**Searching among crystals that contain hafnium for a given formation energy**

The goal is a crystal with a formation energy of -1.190 eV/atom, within 0.100 eV/atom, from among 13 crystals that contain hafnium. Each candidate is computed separately using MACE-MPA-0 in MACE. Earlier calculations provide the following mean nearest-neighbour distance for the candidates.

```
candidate          structure  mean nearest-neighbour distance (Å)
Ba2CaHf3O9              Amm2                                 2.20
HfTa3Cr2N6              Pmm2                                 2.14
Zr2HfMoC4                 Cm                                 2.21
ZrHf3Se8                Immm                                 2.63
HfNbSiGeO8             I-4m2                                 1.77
LiYHf2O6              P4/mmm                                 2.19
HfTiO4                P4/mmm                                 2.13
HfTiN                   Cmmm                                 2.14
ZrHf2SiSe8                Cm                                 2.55
ZrHfMo2N4             P4/mmm                                 2.20
ZrHf2NbO8               C222                                 2.07
HfCdO3      cubic perovskite                                 2.21
HfCo2Pt2              I4/mmm                                 2.57
```

Earlier results for crystals that contain hafnium show that those with a larger mean nearest-neighbour distance mostly have a higher formation energy. This guides the choice. Ba2CaHf3O9 is calculated first and gives a formation energy of -3.487 eV/atom. The value lies below the target. Next comes ZrHf3Se8, which has a larger mean nearest-neighbour distance, namely 2.63 Å, and gives -1.179 eV/atom. The target was -1.190 eV/atom. This crystal meets it within the tolerance, so the search stops here.